### Searching among crystals that contain nitrogen for a given band gap

Our goal is a crystal with a band gap of 0.909 eV, within 0.090 eV, among 11 crystals that contain nitrogen. With PBE in PySCF 2.15.1, we calculate one candidate at a time until we find one. The structures entering these calculations come from an earlier relaxation with PBEsol.

For each candidate we already know the mean atomic mass, as listed below.

```
candidate   structure  mean atomic mass (u)
Y3AlIn4N8        C222                 54.06
Sc5InN6          P2/m                 35.30
WMo2N3          P-6m2                 69.63
Ga3AlN4            Pm                 36.52
TaNbCN           P3m1                 74.97
Ga2InAs2N        P3m1                 69.69
YNbSN2          P-6m2                 48.38
ScAl2In3N6       P31m                 43.95
ScZrN2         P4/mmm                 41.05
AlBiN2         P4/mmm                 65.99
Li6Br3N         Fm-3m                 29.54
```

For crystals that contain nitrogen, earlier results suggest that a higher mean atomic mass mostly goes with a smaller band gap. This trend helps us decide which candidate to try next.

Our first choice is Li6Br3N. Its band gap is 2.277 eV.

Too high. A crystal with a higher mean atomic mass should bring us closer, so we try Y3AlIn4N8 with 54.06 u, which gives 0.903 eV.

This matches the target of 0.909 eV, so the search stops after two runs.